A crystal with a maximum zone-centre phonon frequency without LO shift of 322 cm⁻¹, within 20 cm⁻¹, was searched for among 10 crystals that contain zinc. To this end, the maximum zone-centre phonon frequency without LO shift was computed with the unnamed plane-wave code, using r2SCAN, for one candidate at a time. Values of the volume per atom are available from earlier calculations for all candidates and are collected in the following table.

| candidate | volume per atom (Å³) |
|---|---|
| BaZnSO (Cmcm) | 19.5 |
| Zn2Pb2TeSe2S (P3m1) | 30.4 |
| Zn2CdO3 (Imm2) | 13.1 |
| VZn3 (Cu3Au type) | 13.5 |
| Zn5Te2S3 (R3m) | 23.0 |
| Zn2CdO3 (P6_3mc) | 13.2 |
| HfZnGa2N4 (I-42m) | 12.4 |
| ZnSnSb2 (P-4m2) | 31.5 |
| ZrZnF6 (R-3) | 14.8 |
| Zn2HgTe3 (P6_3mc) | 30.8 |

Earlier results for crystals that contain zinc show that those with a larger volume per atom mostly have a lower maximum zone-centre phonon frequency without LO shift. This trend was used to guide the choice of candidates.

The first candidate was Zn2CdO3 (Imm2), for which a maximum zone-centre phonon frequency without LO shift of 543 cm⁻¹ was obtained.

The value being above the target, the next candidate was Zn5Te2S3, which has a larger volume per atom (23.0 Å³). It gave 332 cm⁻¹.

With this value, the crystal sought was found, and no further candidates were examined.